**Screening crystals of three elements for a given density of states at the Fermi level**

Which of the 8 crystals of three elements has a density of states at the Fermi level of 0.09 states/eV per atom, to within 0.02 states/eV per atom? Calculations with RPBE in Quantum ESPRESSO 7.5 answer this, taking one candidate at a time. Before the calculations reported here, each structure was relaxed using PBEsol.

The mean atomic mass of each candidate, known beforehand, is given in the table.

```
candidate,mean atomic mass (u)
GaInSb2 (R3m),107.02
CoNiB2 (Pmn2_1),34.81
TiNbS4 (Cmmm),44.84
Al2BiP (R3m),73.48
SrZrC4 (C2/m),37.81
SrHfC4 (C2/m),52.36
Nb3CrN4 (Imm2),48.34
Mn3TeO6 (R3),38.84
```

Rule from earlier results, limited to crystals of three elements: a higher mean atomic mass mostly goes with a lower density of states at the Fermi level. This rule guides the choice. Calculation begins with GaInSb2, which gives 0.01 states/eV per atom. The value is below the target, which calls for a lower mean atomic mass. Al2BiP, at 73.48 u, gives 0.02 states/eV per atom. The result falls short of the target. The next candidate has a lower mean atomic mass: SrHfC4 (52.36 u), giving 0.24 states/eV per atom. No untried candidate has a mean atomic mass in the interval from 52.36 u to 73.48 u, which is where the results and the search rule put the wanted crystal. The search therefore stops here, after three runs. Of the crystals computed, Al2BiP came closest, with 0.02 states/eV per atom.